This section seeks, among 10 crystals that contain molybdenum, one whose formation energy is -0.17 eV/atom within 0.04 eV/atom. Each candidate is calculated in turn with PBEsol in GPAW. From earlier calculations, the mean nearest-neighbour distance is available for every candidate. These values appear in the table that follows.

```
candidate,mean nearest-neighbour distance (Å)
WMoN2 (P-3m1),2.1627
TaNbMoP3 (Amm2),2.4873
Ag3Mo5 (C2/m),2.5810
HfMoCO (P3m1),2.2107
Ta2WMoP4 (Pmm2),2.4665
NbMoN (P3m1),2.1101
TiCo8Mo3 (P-4m2),2.4334
MnMo (Cmmm),2.5520
Nb3Co2Mo (Fmm2),2.5247
AlMo (P3m1),2.7382
```

As earlier results for crystals that contain molybdenum show, those with a larger mean nearest-neighbour distance tend to have a higher formation energy, which serves as a guide in choosing candidates.

For HfMoCO, the first candidate, the formation energy comes out as -1.03 eV/atom. The result is too low, so the next candidate should have a larger mean nearest-neighbour distance: MnMo, at 2.5520 Å, which gives 0.12 eV/atom. Linear estimation from the last two results gives a mean nearest-neighbour distance of about 2.4659 Å. Of the remaining crystals, Ta2WMoP4, at 2.4665 Å, lies nearest, and it yields -0.81 eV/atom. A straight line through the last two results puts the target at a mean nearest-neighbour distance of about 2.5253 Å. Of the candidates left, Nb3Co2Mo comes nearest at 2.5247 Å, and it gives -0.16 eV/atom. This crystal is therefore the one that was sought.